# Adjusting thickness of a hydrogen-capped film with (111) faces to reach a chosen minimum direct gap in C (diamond)

This search looks for the thickness of a hydrogen-capped film with (111) faces at which C (diamond) reaches a minimum direct gap of 2.780 eV, within 0.020 eV. I ran the calculations with PBE in Quantum ESPRESSO. In this setup, runs are possible only at 6.2, 10.3, 14.4 and 18.6 Å.

I started at 6.2 Å and obtained 2.897 eV. Because the first result was too high at the extreme setting, only one side of the range is left to search. I took 14.4 Å next and obtained 2.654 eV. The results at 6.2 Å and 14.4 Å enclose the target. A run at 10.3 Å gave 2.781 eV. The result lies within the tolerance of the target, so no further runs are needed.